The question for Be2SiSnAs4 (I-4) is at which share of As replaced by Sb its shear modulus reaches 44.50 GPa, within 0.70 GPa. We answer it with PET-MAD-S 1.6 calculations in UPET 0.3.1. We can run the calculations at 0, 25, 50, 75 and 100 % and at no other settings.

Starting point: 75 %, which gives 38.06 GPa. This falls short of the target, but from one run the direction is unclear. A run at 25 % gives 44.68 GPa. That is inside the tolerance, so the search stops here after two runs.